The question for BaSrZr2O6 (P4/mmm) is at which pressure its density reaches 5.905 g/cm³, within 0.010 g/cm³. We answer it with r2SCAN calculations in GPAW 26.7.0. We can run the calculation at 0, 1.5, 3, 4.5 and 6 GPa, but not at settings between these values.

The first run, at 6 GPa, gives 5.955 g/cm³. Our current value was too high. Physics helps here: pressure raises the density. That fixes the side of the next setting, 3 GPa, and the run there gave 5.858 g/cm³. A linear estimate from the two most recent runs gives about 4.5 GPa. The nearest available setting is 4.5 GPa, which yields 5.907 g/cm³. This result is inside the tolerance, so the search is complete.